## Tuning the volume per atom of ZrHf4Se8S2 (P-3m1) by pressure

This entry determines the pressure at which the volume per atom of ZrHf4Se8S2 (P-3m1) reaches 22.17 Å³, within 0.10 Å³, using PBE+D3(BJ) calculations in VASP 6.6.1. The data cover the settings 0, 1.5, 3, 4.5 and 6 GPa and no others.

The first run, at 0 GPa, gives 23.70 Å³. The value so far is too high. Since pressure lowers the volume per atom, the next setting is 1.5 GPa, on the side this points to. It gives 22.81 Å³. A straight line through the last two runs reaches the target at about 2.6 GPa. The nearest available setting is 3 GPa, which gives 22.12 Å³. Here the result is close enough to 22.17 Å³ to fall within the tolerance, which ends the search.